The question addressed here is which of 12 sheets that contain selenium reaches a minimum direct gap of 2.028 eV, with a tolerance of 0.050 eV. It is answered by calculating the minimum direct gap with LDA in CP2K, candidate by candidate. The mean nearest-neighbour distance of each candidate is known from earlier calculations and is listed below.

```
candidate            form  mean nearest-neighbour distance (Å)
Sb2TeSeS     single layer                                2.805
Sc2Se3       single layer                                2.609
SnSb2Te2Se2  single layer                                2.901
Sc2Bi2Te5Se  single layer                                2.843
GaSb3Te5Se   single layer                                2.814
Pb4SeS3      single layer                                2.723
Ga4Se3S          2 layers                                2.391
GeAsSe       single layer                                2.369
Sn4SeS3      single layer                                2.605
ScSb3Te5Se   single layer                                2.863
Ge4SeS3      single layer                                2.412
In2Se3       single layer                                2.684
```

Earlier results for sheets that contain selenium show that those with a larger mean nearest-neighbour distance mostly have a smaller minimum direct gap. This trend guides the choice of the next candidate. The search begins with Ga4Se3S, for which the calculated minimum direct gap is 1.638 eV. This lies below the target. With its smaller mean nearest-neighbour distance of 2.369 Å, GeAsSe is calculated next and gives 2.031 eV. The deviation from the target is within the tolerance, which identifies this crystal as the one sought.